Target mean nearest-neighbour distance among crystals that contain ruthenium

Candidates are taken from 12 crystals that contain ruthenium and calculated one by one with VASP 6.6.1 at the r2SCAN level, until one has a mean nearest-neighbour distance within 0.030 Å of 2.636 Å.

Each candidate is listed with its known mean atomic mass.

| candidate | mean atomic mass (u) |
|---|---|
| LaLuRu6Si4 (P6/mmm) | 86 |
| NiRuSi4 (P4/mmm) | 45 |
| Al6Co2NiRu3 (Cmmm) | 53 |
| KAlRu2O6 (Imm2) | 36 |
| Ru2SiGe (P4/mmm) | 76 |
| Ru3Sb (Cu3Au type) | 106 |
| Nb3RuCN2 (I4mm) | 60 |
| Ru2Mo (cubic Laves) | 99 |
| Ru4Si3Pb (R3) | 87 |
| PtRu9 (P-6m2) | 110 |
| Tl3Ru (P4_2/mnm) | 179 |
| Sr2CaRuO6 (I4/m) | 41 |

The choice of the next candidate follows a trend seen in earlier results for crystals that contain ruthenium: a higher mean atomic mass mostly comes with a larger mean nearest-neighbour distance.

1. For Ru2SiGe, the first candidate, the calculation gives 2.553 Å.
2. Below target. A candidate with a higher mean atomic mass is taken: Ru4Si3Pb, mean atomic mass = 87 u, giving 2.443 Å.
3. The result for Ru4Si3Pb moved away from the target, contrary to the rule of thumb. Mean atomic mass is therefore not the only factor. Since the value is below the target, PtRu9 is chosen for its higher mean atomic mass (110 u). Result: 2.631 Å.

This is the crystal being searched for, and the search ends.